The question was at which biaxial strain in the (11-20) plane the volume per atom of Hf2TiMoN4 (R3m) would reach 11.018 Å³, within 0.020 Å³, and we answered it with PBE calculations in VASP. Only the settings 0, +0.75, +1.5 and +2.25 % are admissible for the calculations.

We started at 0 % and got 10.785 Å³.

Since stretching a crystal usually gives it more volume, and our value was too low, we went to +0.75 % next. It came out at 10.877 Å³.

Going by a straight line through the two latest results, the target sat at roughly +1.90 %. The closest setting on offer was +2.25 %, which came out at 11.082 Å³.

We drew a straight line through the last two points, which hit the target near +1.78 %. We ran at +1.5 %, the closest setting we had, and got 10.979 Å³.

No available setting gave a result within the tolerance of the target. The two neighbours +1.5 % and +2.25 % straddled 11.018 Å³, and +1.5 % was the closer of them, with 10.979 Å³. A straight line through both results crossed the target near +1.78 %.